A search among crystals of three elements for a prescribed band gap

Objective: one of 9 crystals of three elements with a band gap of 1.17 eV, to within 0.09 eV. Method: rSCAN in GPAW, one candidate per run. Input structures were relaxed with PBEsol in a separate step. Known values of mean atomic mass for all candidates are as follows.

| candidate | structure | mean atomic mass (u) |
|---|---|---|
| GaInO3 | R3c | 46.51 |
| Cd2AsBr | P3m1 | 94.91 |
| Ca4CdO5 | Immm | 35.27 |
| AlIn3Sb4 | P-43m | 107.31 |
| YGa3N4 | P3m1 | 44.26 |
| MnFe2Co | P4/mmm | 56.39 |
| W2MoSi6 | C222 | 70.24 |
| Sc5AlN6 | P-6m2 | 27.98 |
| Ag4SO | P-43m | 79.92 |

The selection is guided by earlier results for crystals of three elements: in these, the band gap mostly falls as the mean atomic mass rises. The first calculation, for AlIn3Sb4, yields 0.58 eV. The result is too low. Next is a crystal with a lower mean atomic mass: Cd2AsBr, with 94.91 u. It gives 0.00 eV. For Cd2AsBr, the deviation from the target increased against expectation. Mean atomic mass alone does not determine the outcome. Since the result is too low, MnFe2Co comes next. Its mean atomic mass of 56.39 u is lower. The calculation gives 0.00 eV. The value falls short of the target. Sc5AlN6, whose mean atomic mass is lower at 27.98 u, is calculated next. It gives 1.16 eV. This crystal meets the criterion. The search ends after four runs.